The question is at which biaxial strain in the (001) plane the mean nearest-neighbour distance of PbZrO3 (Amm2) reaches 2.119 Å, within 0.001 Å. Calculations with PBE in VASP answer it. No settings other than -1, 0, +1 and +2 % were accessible to the calculations.

The initial run at 0 % yields 2.113 Å.

Since stretching a crystal usually moves its atoms apart and the present value is too low, +1 % is the natural next setting. It yields 2.119 Å. With this value inside the tolerance, no further runs are needed.